At which strain along [001] under uniaxial stress does Al2CoAg (P4/mmm) reach a maximum zone-centre phonon frequency without LO shift of 353.0 cm⁻¹, within 0.7 cm⁻¹? This is determined by calculations with r2SCAN in the unnamed code. No runs are provided outside the set -1, 0, +1 and +2 %.

The first run, at 0 %, gives 363.2 cm⁻¹.

Since the result exceeds the target and one run cannot show the trend, +1 % is tried next. Result: 358.4 cm⁻¹.

A linear estimate based on the last two runs gives +2.1 %. The closest available setting is +2 %. It yields 353.1 cm⁻¹.

This is within the tolerance, and the search ends.